**Determination of the pressure that gives TiSe2 (CdI2 type) a specified volume per atom**

The search concerns TiSe2 (CdI2 type) and asks which pressure brings its volume per atom to 19.31 Å³, within 0.08 Å³. The answer is obtained from PBE+D3(BJ) calculations in VASP. Calculations are available only at 0, 1.5, 3 and 4.5 GPa.

Initially, a run is made at 0 GPa. It returns 20.49 Å³.

So far the result is too high. It is known that pressure lowers the volume per atom. The search therefore moves to 3 GPa, and the result there is 19.36 Å³. With this result inside the tolerance, the search is complete after two runs.